The task is to find which of 10 crystals that contain germanium has an effective electron mass of 0.539 mₑ, to within 0.010 mₑ. Calculations with PBE in CP2K 2026.2 give the effective electron mass of one candidate at a time. A prior relaxation with r2SCAN supplies the crystal structures for these calculations.

Earlier calculations give the band gap of each candidate, as the table below lists.

| candidate | band gap (eV) |
|---|---|
| MgGe2TeO6 (Fm-3m) | 2.096 |
| Ge3N2O3 (Cmc2_1) | 1.304 |
| ZrGe2O6 (C222) | 4.220 |
| Sr2MgGe2O7 (P-42_1m) | 3.733 |
| SiGeO4 (P2_1) | 4.466 |
| Si2Ge3SnN8 (Pm) | 2.434 |
| Zn4SiGeO8 (I-4) | 2.390 |
| GeO2 (P6_222) | 3.291 |
| ZnGeO2 (R-3m) | 0.448 |
| HfTiGe2O6 (Fm-3m) | 1.723 |

Among crystals that contain germanium, a larger band gap mostly goes with a larger effective electron mass, as earlier results show. The search uses this to pick candidates. The search starts with HfTiGe2O6, whose effective electron mass comes out at 0.280 mₑ. Since the value is too low, the search moves to Sr2MgGe2O7, whose band gap is larger at 3.733 eV. Its result is 0.404 mₑ. Too low, so we pick a crystal with a larger band gap. The choice is SiGeO4, at 4.466 eV, which gives 0.543 mₑ. This crystal fits the target of 0.539 mₑ, and the search concludes after three runs in total.